Finding the strain along [010] under uniaxial stress that gives BaHf2O5 (C2/m) the wanted minimum direct gap

For BaHf2O5 (C2/m), we look for the strain along [010] under uniaxial stress at which the minimum direct gap comes to 3.905 eV, allowing 0.010 eV either way. We use PBE in CP2K for each calculation. Keep in mind that the structures were first relaxed with PBEsol, and only then were the values calculated with another method. The available settings are 0, +0.75, +1.5 and +2.25 %, and runs can only be done at these values.

We start at +2.25 % and get 3.771 eV. Here is what we know so far: the first run used the end of the range, and its value is too low. The remaining settings all lie on one side of it. Trying +1.5 % next, we get 3.836 eV. A linear estimate based on the last two runs points to about +0.70 %. At +0.75 %, the nearest available setting, the result is 3.908 eV. We have hit the target of 3.905 eV closely enough, so no more runs are needed. In total the search took three runs.